Which of 12 films that contain zinc has an ionisation energy of 5.661 eV, within 0.060 eV? We calculate the ionisation energy one candidate at a time with PBE in VASP 6.6.1.

Earlier calculations give the band gap of each candidate:

```json
[
  {"candidate": "Zn2Hg3Te4Se(010)", "crystal structure": "Cm", "film": "4.5 Å", "band gap (eV)": 1.54},
  {"candidate": "ZnSnAsP(010)", "crystal structure": "Cc", "film": "12.3 Å", "band gap (eV)": 0.56},
  {"candidate": "Zn3S2O(10-10)", "crystal structure": "–", "film": "10 Å, O at the surface", "band gap (eV)": 1.60},
  {"candidate": "Sr2ZnWO6(010)", "crystal structure": "P2_1/c", "film": "11.4 Å", "band gap (eV)": 2.19},
  {"candidate": "ZnTe(10-10)", "crystal structure": "wurtzite", "film": "7.5 Å", "band gap (eV)": 1.73},
  {"candidate": "Zn2CdSe3(11-20)", "crystal structure": "P3m1", "film": "8.3 Å", "band gap (eV)": 1.61},
  {"candidate": "SrZn2As2(11-20)", "crystal structure": "P-3m1", "film": "4.3 Å", "band gap (eV)": 1.33},
  {"candidate": "CaZn2Sb2(10-11)", "crystal structure": "P-3m1", "film": "10.4 Å", "band gap (eV)": 0.43},
  {"candidate": "MgZn2O3(11-20)", "crystal structure": "P3m1", "film": "6.5 Å", "band gap (eV)": 1.81},
  {"candidate": "ZnGeAs2(110)", "crystal structure": "I-42d", "film": "6.1 Å", "band gap (eV)": 0.17},
  {"candidate": "MgZn4SeS4(11-20)", "crystal structure": "R3m", "film": "5.9 Å", "band gap (eV)": 2.61},
  {"candidate": "ZnHg2Te2Se(100)", "crystal structure": "I-4m2", "film": "4.5 Å", "band gap (eV)": 1.13}
]
```

Guided by earlier results, in which films that contain zinc with a larger band gap mostly show a higher ionisation energy, the search proceeds accordingly.

For Zn2Hg3Te4Se(010), the first candidate, the ionisation energy is 5.263 eV.

Too low. A larger band gap is needed, so MgZn2O3(11-20) (band gap 1.81 eV) is calculated, giving 5.709 eV.

With this result, the crystal matching 5.661 eV is found.